Finding the biaxial strain in the (0001) plane that gives Ti5C2N3 (R-3m) a target strain normal to the plane

You vary the biaxial strain in the (0001) plane for Ti5C2N3 (R-3m) until its strain normal to the plane comes to −1.257 % within 0.100 %. The calculations run in MACE with MACE-MPA-0. You can run the calculation only at -2, -1, +1 and +2 %.

A first calculation at −2 % gives 1.348 %. The current value is too high. From physics we know that a crystal that is stretched in a plane usually gets thinner across it, so +1 % is the sensible next choice. It yields −0.634 %. A straight line through the two latest points meets the target at roughly +1.9 %. At +2 %, the nearest setting, the result is −1.244 %. This lies within the tolerance, so the search stops.